# Mean nearest-neighbour distance across crystals of three elements and choice of a crystal with the wanted value

The aim is to identify, among 9 crystals of three elements, one with a mean nearest-neighbour distance of 2.73 Å (within 0.04 Å), calculating candidates one after another with r2SCAN in GPAW. For each candidate, the known mean atomic mass is given in the following table.

| candidate | mean atomic mass (u) |
|---|---|
| TaMoAs4 (Cm) | 96.1 |
| ZnCdTe2 (R-3m) | 108.2 |
| NaAgO (I4/mmm) | 49.0 |
| TlBiSe2 (R-3m) | 142.8 |
| CaGeO3 (Pnma) | 32.1 |
| MgCdTe2 (P3m1) | 98.0 |
| GeSeS (I2_12_12_1) | 61.2 |
| AlBiO3 (P6_3/mmc) | 56.8 |
| MnBeSe2 (P-4m2) | 55.5 |

Since, for crystals of three elements, a higher mean atomic mass has mostly been found together with a larger mean nearest-neighbour distance, this trend served as a guide for the choice.

The first candidate is MnBeSe2, with a calculated mean nearest-neighbour distance of 2.34 Å.

Since the value falls short, a candidate with a higher mean atomic mass comes next. That is TaMoAs4 (96.1 u), which gives 2.59 Å.

Joining the last two results by a straight line gives an estimated mean atomic mass of about 118.8 u, and ZnCdTe2, with 108.2 u, is the closest candidate left. Its result is 2.92 Å.

A straight line through the last two results puts the target at a mean atomic mass of about 101.2 u. Of the remaining candidates, MgCdTe2 comes nearest (98.0 u) and gives 2.81 Å.

Based on the results so far and the rule guiding the search, the sought crystal should have a mean atomic mass between 96.1 u and 98.0 u. None of the untried candidates falls in this interval, so the search ended without a match after four runs. The closest result was that of MgCdTe2, at 2.81 Å.